Selecting from sheets that contain zinc by energy above the bulk

Target: an energy above the bulk of 0.260 J/m² within 0.020 J/m², among 8 sheets that contain zinc. Each candidate is calculated in turn with PET-OMAD-S+D3(BJ) in UPET. Each candidate's layer spacing is already known from earlier calculations:

```
candidate      form  layer spacing (Å)
Zn2AsBr    3 layers             6.5613
Zn2PBr     2 layers             6.5391
ZnCl2      3 layers             5.2300
Zn2NCl     2 layers             6.3568
ZnGa2S4    2 layers            11.8282
MgZnCl4    2 layers             5.6971
ZnBi2Se4   2 layers            12.2721
Zn2In2S5   2 layers            15.0209
```

Previous results for sheets that contain zinc mostly pair a larger layer spacing with a higher energy above the bulk, and candidates are chosen accordingly.

Candidate 1 is Zn2NCl, with an energy above the bulk of 0.497 J/m².

The result is too high, which points to a smaller layer spacing. The next candidate is therefore ZnCl2, with a layer spacing of 5.2300 Å, and it gives 0.273 J/m².

This crystal is the one looked for, and the search ends here.